# Crystals that contain germanium: screening by minimum direct gap

Calculations with GLLB-SC in GPAW are used to identify, among 11 crystals that contain germanium, a crystal with a minimum direct gap of 4.37 eV, within 0.20 eV. Candidates are taken one at a time. Before these calculations, the structures had been relaxed with r2SCAN. The table below lists each candidate together with its mean atomic mass, which is already known.

```
candidate	structure	mean atomic mass (u)
Ge2SiN4	Cc	33
Ge2Bi2Se5	Cm	106
SiGe	Ama2	50
Ba2ZrGeO6	Fm-3m	53
SiGe5	I-4m2	65
GeTe	R3m	100
TaAlSiGeO8	I-4m2	36
Hf2SiGeO8	Cmm2	49
Ge5Te4S	Cm	91
HfTiGe2O8	C2/m	42
ZrGe5N8	R-3m	40
```

For crystals that contain germanium, a higher mean atomic mass has in earlier results usually been accompanied by a smaller minimum direct gap. The next candidate was selected accordingly.

For the first candidate, ZrGe5N8, the minimum direct gap comes out as 1.84 eV.

This result is too low, so a crystal with a lower mean atomic mass is taken next: Ge2SiN4, with 33 u. It gives 4.39 eV.

This crystal is therefore the one sought.